# Searching crystals of space group P6_3/mmc for a wanted elastic constant C44

Among 11 crystals of space group P6_3/mmc, we look for an elastic constant C44 of 259.79 GPa. A deviation of up to 6.00 GPa is accepted. Candidates are calculated one by one with PET-OMAD-S, using UPET. Each candidate's volume per atom has been calculated before. The values are listed below.

| candidate | volume per atom (Å³) |
|---|---|
| Na3Sb | 28.906 |
| KNa2 | 46.679 |
| YAgO2 | 16.138 |
| GaCN2 | 10.866 |
| SrMg2 | 30.421 |
| Mg3Pt2 | 19.632 |
| Ti2Sn | 17.674 |
| ZrBeSi | 14.237 |
| Ti3Al3C5 | 10.537 |
| CaGa2P2 | 20.542 |
| ReB2 | 8.968 |

Earlier results for crystals of space group P6_3/mmc show that a larger volume per atom mostly goes with a lower elastic constant C44. This guides the choice. For GaCN2, the first candidate, the elastic constant C44 is 52.65 GPa. Below the target. Next candidate: ReB2, with a smaller volume per atom of 8.968 Å³. Result: 256.86 GPa. That matches the target. The search stops here.